# Candidates among films that contain lithium with a prescribed band gap

Sought: a crystal among 9 films that contain lithium whose band gap is 2.341 eV, within 0.200 eV. The band gap is obtained with r2SCAN in VASP, for one candidate at a time. For each candidate, the mean nearest-neighbour distance had already been calculated. These values are collected in the table below.

| candidate | crystal structure | film | mean nearest-neighbour distance (Å) |
|---|---|---|---|
| Li2GaAu(110) | F-43m | 8.7 Å | 2.5956 |
| CsLiS(11-20) | P6_3/mmc | 8.5 Å | 2.6330 |
| LiAg(110) | – | 10 Å, Ag at the surface | 2.5990 |
| LiScO2(001) | P4_12_12 | 8.2 Å | 1.9240 |
| LiTiO2(001) | I4_1/amd | 4.2 Å | 2.0109 |
| LiSi2N3(110) | Cmc2_1 | 13.8 Å | 1.7452 |
| LiInO2(110) | I4_1/amd | 9.2 Å | 1.9975 |
| LiRh2As(110) | Heusler | 10.3 Å | 2.5018 |
| Li2TiO3(010) | C2/c | 12.8 Å | 1.9330 |

A trend known from earlier results for films that contain lithium was used: a larger mean nearest-neighbour distance mostly goes with a smaller band gap.

LiAg(110) is calculated first. A band gap of 0.000 eV is obtained.

The last value lies below the target. Moving to a smaller mean nearest-neighbour distance, LiInO2(110) (1.9975 Å) is calculated, and 2.086 eV is obtained.

A straight line through the last two results puts the target at a mean nearest-neighbour distance of about 1.9240 Å. Of the remaining candidates, LiScO2(001) comes closest with 1.9240 Å, and it gives 3.920 eV.

A crystal with a larger mean nearest-neighbour distance is required, as the last value is too high. Li2TiO3(010), whose mean nearest-neighbour distance is 1.9330 Å, yields 2.288 eV.

The target 2.341 eV is thereby met, so this crystal was taken as the one looked for.